## Finding the biaxial strain in the (110) plane that gives SrF2 (fluorite) the volume per atom we want

For SrF2 (fluorite), we look for the biaxial strain in the (110) plane that brings the volume per atom to 16.47 Å³, within 0.04 Å³. Each run uses PBE+D3(BJ) in CP2K 2026.2. We can only run calculations at -1.2, 0, +1.2 and +2.4 %, so those are the settings we have to work with.

We start at 0 % and get 16.71 Å³. Right now we are too high. Here the physics helps: stretching a crystal usually gives it more volume. That points us to -1.2 %, which gives 16.48 Å³. This one lands close enough to 16.47 Å³, inside the tolerance, and the search ends.